**The volume per atom of Cs2MnAuCl6 (P-3m1) as a function of pressure, with a search for a target value**

The question is which pressure brings the volume per atom of Cs2MnAuCl6 (P-3m1) to 25.102 Å³ within 0.400 Å³. I calculate this with PBE in Quantum ESPRESSO. My calculations cover 0, 2, 4, 6 and 8 GPa and nothing else.

At 0 GPa, the first result is 30.281 Å³.

Because pressure lowers the volume per atom and the current value is too high, the next setting to try is 2 GPa. It gives 26.994 Å³.

A straight line through the last two runs reaches the target at about 3.2 GPa. The nearest available setting is 4 GPa, which gives 25.209 Å³.

This falls within the tolerance, so I ended the search.